Goal: among 13 crystals that contain zinc, find one with a mean nearest-neighbour distance of 2.7774 Å within 0.0300 Å. The mean nearest-neighbour distance is computed with PBE in SIESTA for one candidate after another. The table below gives the known mean atomic mass of each candidate.

```
candidate         mean atomic mass (u)
Na6ZnSb2 (C2/m)                   49.6
Mg2ZnGe (Cmcm)                    46.7
Zn2SnPb (Pm)                     114.2
CaZn2 (P6/mmm)                    56.9
ZrZn2GeO6 (R3)                    39.1
Zn2SeS (Cm)                       60.4
K4ZnP2 (R-3m)                     40.5
ZrZnH6 (R-3m)                     20.3
MgZnCd2O4 (P3m1)                  47.3
ZnCuO2 (P4/mmm)                   40.2
Ti3Zn (Pmm2)                      52.2
LaZn5 (P6/mmm)                    77.6
ZnSnO3 (R3c)                      46.4
```

My choice follows a trend from earlier results for crystals that contain zinc: a higher mean atomic mass mostly means a larger mean nearest-neighbour distance.

I began with MgZnCd2O4. Its mean nearest-neighbour distance comes out as 2.0727 Å. The value lies below the target, which points to a higher mean atomic mass. The next candidate is LaZn5, with 77.6 u, and it yields 2.6992 Å. Below the target, so next comes Zn2SnPb, whose mean atomic mass is higher at 114.2 u. It gives 2.7883 Å. That matches the target of 2.7774 Å, and the search ends after three runs.